The search covers 10 crystals of space group Pm and seeks a maximum zone-centre phonon frequency without LO shift of 452.0 cm⁻¹, within 30.0 cm⁻¹. The maximum zone-centre phonon frequency without LO shift of each candidate is calculated separately with PET-MAD-S 1.6 in UPET.

Earlier calculations give the volume per atom of each candidate, listed in the following table.

```
candidate    volume per atom (Å³)
ZrTiSiGe                    16.91
ZrHfSiGe                    17.84
Si2GePb3N8                  14.24
HfTa3Si4                    15.42
ZrWO5                       13.56
ZrMoO5                      13.61
InCu3Ag2Sn2                 17.89
ZrCrO5                      12.21
GaIn3N4                     14.42
Zn2InAgSe4                  25.33
```

Within crystals of space group Pm, earlier results link a larger volume per atom to a smaller value of maximum zone-centre phonon frequency without LO shift in most cases. The candidates are chosen accordingly.

The search starts with ZrWO5, whose maximum zone-centre phonon frequency without LO shift comes out as 910.0 cm⁻¹.

Too high a value calls for a larger volume per atom, so InCu3Ag2Sn2 (17.89 Å³) follows. It gives 197.7 cm⁻¹.

A linear estimate from the last two results puts the target near a volume per atom of 16.34 Å³. The nearest remaining candidate is ZrTiSiGe (16.91 Å³), which yields 369.4 cm⁻¹.

A straight line through the previous two results reaches the target at a volume per atom of about 16.44 Å³. Calculating HfTa3Si4, the closest remaining candidate at 15.42 Å³, gives 467.1 cm⁻¹.

This crystal matches the target 452.0 cm⁻¹, so the search stops here after four runs.